Which of 9 crystals of space group I-4 reaches a band gap of 1.6 eV within 0.2 eV? We answer this by calculating each candidate in turn with PBE in GPAW.

The known mean atomic mass of all candidates appears in the table below.

\begin{tabular}{lr}
\hline
candidate & mean atomic mass (u) \\
\hline
SiO2 & 20.03 \\
Al2HgS4 & 54.68 \\
SrCaW2O8 & 51.95 \\
Ga2HgSe4 & 93.70 \\
AlPO4 & 20.33 \\
Zn2WMoO8 & 44.88 \\
Cu2SnPbSe4 & 96.11 \\
AgMo2BiO8 & 53.06 \\
Be2SiGeAs4 & 52.30 \\
\hline
\end{tabular}

The search draws on earlier results for crystals of space group I-4, in which the band gap is mostly smaller where the mean atomic mass is higher.

1. The first candidate is SiO2, and its band gap comes out as 5.7 eV.
2. Since the value lies above the target, we choose a higher mean atomic mass and calculate Al2HgS4 (54.68 u), which gives 2.0 eV.
3. Too high. The next candidate, Ga2HgSe4, has a higher mean atomic mass (93.70 u) and yields 0.9 eV.

The screening stops at this point. For the target of 1.6 eV, the results so far and the guiding rule call for a mean atomic mass between 54.68 u and 93.70 u. None of the candidates still untried lies in that interval. Of the crystals computed, Al2HgS4 comes closest, with 2.0 eV.